### Which of the crystals of space group P3m1 that contain tin has the volume per atom I was after

To find which of 12 crystals of space group P3m1 that contain tin reaches a volume per atom of 22.4 Å³ (within 0.6 Å³), I ran LDA in CP2K 2026.2 on one candidate after another.

For each candidate I already had the mean atomic mass, shown in this table.

```
candidate   mean atomic mass (u)
ZrSnSe3S                      80
Si2Ge3Sn                      65
Si2Ge3Sn3                     79
CdHgSnSe3                    111
Zn2CdSnO4                     53
MoSnSe2S2                     73
Ge2SnSe3                      83
Si3SnC4                       31
HgSnSb2Te5                   133
Ge2SnS3                       60
Si7Sn5                        66
Ge2SnTe3                     108
```

In earlier results for crystals of space group P3m1 that contain tin, the ones with a higher mean atomic mass mostly had a larger volume per atom, which is what I used here.

For Si3SnC4, my first candidate, the volume per atom is 11.3 Å³. That is too low. The next candidate has a higher mean atomic mass. It is Ge2SnSe3, at 83 u, and it gives 22.8 Å³. So Ge2SnSe3, at 22.8 Å³, meets the target of 22.4 Å³ after two runs.